### Biaxial strain in the (0001) plane as a means of setting the density of states near the Fermi level of MnNiP (P-62m)

The aim is to find the biaxial strain in the (0001) plane at which MnNiP (P-62m) has a density of states near the Fermi level of 0.675 states/eV per atom, to within 0.010 states/eV per atom. Calculations were carried out with LDA in CP2K. The setting may take the values -1.5, 0, +1.5 and +3 % and no others.

A first calculation at 0 % gives a value of 0.585 states/eV per atom. The result lies too low, and one run alone does not indicate the direction of change. A second calculation at +1.5 % yields 0.649 states/eV per atom.

Continuing beyond the last setting to +3 % gives 0.704 states/eV per atom, as the previous step had not gone far enough. The results for +1.5 % and +3 %, which are neighbours among the available settings, lie on opposite sides of 0.675 states/eV per atom, and neither is within the tolerance. The closest result is that of +1.5 %, namely 0.649 states/eV per atom. Drawing a straight line between the two results, the target is met at about +2.2 %.

The table below lists each run described above, in the sequence in which it was performed.

| strain (%) | DOS within 0.2 eV of the Fermi level (states/eV per atom) |
|---|---|
| 0 | 0.585 |
| 1.5 | 0.649 |
| 3 | 0.704 |